At which pressure does LiNbO3 (R-3c) reach a band gap of 4.64 eV, within 0.01 eV? We determine this by HSE06@PBE calculations with GPAW. Before these calculations, all structures were relaxed with PBEsol. For this question, only the settings 0, 4, 8 and 16 GPa are open to us in the runs.

Run 1 is made at 0 GPa. Result: 4.54 eV.

Because the opening run was made at an extreme setting and already gave a value that is too low, the search can only move in one direction. We continue with 4 GPa, which yields 4.60 eV.

From a linear estimate through the two most recent runs, the target should lie at about 6.7 GPa. The next run is at 8 GPa, the nearest available setting, and gives 4.64 eV.

This lies within the tolerance around the target of 4.64 eV, so the search ends after three runs.